Setting the minimum direct gap of InP (zinc blende) through the shear strain between [110] and [001]

For InP (zinc blende), I look for the shear strain between [110] and [001] at which the minimum direct gap comes to 0.86 eV, within 0.01 eV, using HLE17 in VASP. I relaxed the crystal structures beforehand with r2SCAN, a different method from the one behind these values. I can run the calculations at 0, +1.2, +2.4 and +3.6 % and at no other settings.

My first run is at 0 %. It gives 0.93 eV.

The first run was made at an extreme of the available settings, and the value obtained was too high. Only the settings on one side therefore remain, and +2.4 % is taken next. It gives 0.86 eV.

It falls within the tolerance, which ends the search after two runs.